# Selection of a crystal by minimum optical phonon frequency from crystals of the Cu3Au type

Target: a minimum optical phonon frequency of 96.64 cm⁻¹, within 2.00 cm⁻¹. Candidates: 13 crystals of the Cu3Au type. Method: PBEsol in VASP, one candidate per run.

Previous calculations provide the following mean nearest-neighbour distance for the candidates.

| candidate | mean nearest-neighbour distance (Å) |
|---|---|
| MgHg3 | 3.125 |
| ThPt3 | 2.956 |
| Ta3Ni | 2.829 |
| CoAu3 | 2.803 |
| HfCo3 | 2.592 |
| IrRu3 | 2.674 |
| Ni3Pb | 2.651 |
| Ni3Sn | 2.601 |
| Pd3Ir | 2.727 |
| HfRh3 | 2.750 |
| Cu3Pt | 2.594 |
| Ag3Sn | 2.950 |
| HfIr3 | 2.772 |

For crystals of the Cu3Au type, earlier results link a larger mean nearest-neighbour distance to a lower minimum optical phonon frequency in most cases. Candidates are chosen with this in mind.

1. First, Ni3Pb is calculated. Result: 112.65 cm⁻¹.
2. Above target, so the next candidate is Pd3Ir, with a larger mean nearest-neighbour distance of 2.727 Å. It gives 142.64 cm⁻¹.
3. Pd3Ir moved the value away from the target. The mean nearest-neighbour distance is therefore not the only factor, and the search continues. Since the value is above the target, the search moves to a larger mean nearest-neighbour distance. ThPt3, at 2.956 Å, yields 96.92 cm⁻¹.

This matches 96.64 cm⁻¹ within the tolerance. The search ends here.